Setting the strain normal to the plane of In6Sb3As2P (Cm) through the biaxial strain in the (100) plane

Target: a strain normal to the plane of -0.251 % for In6Sb3As2P (Cm), within 0.060 %. The setting varied is biaxial strain in the (100) plane, and each run is carried out with MACE-MPA-0 in MACE. No intermediate settings are available, as runs are limited to -1, -0.5, +0.5 and +1 %.

The first run, at -1 %, gives 0.622 %. Because a crystal that is stretched in a plane usually gets thinner across it and the current value is too high, the workflow selects -0.5 % as the next setting. It returns 0.298 %. A linear estimate from the last two results puts the target at roughly +0.35 %, so the next run is at +0.5 %. It gives -0.284 %. The value of -0.284 % at +0.5 % is within tolerance, so the search is complete after three runs.

The following table records each of the runs in turn, from first to last.

| strain (%) | normal strain (%) |
|---|---|
| -1 | 0.622 |
| -0.5 | 0.298 |
| 0.5 | -0.284 |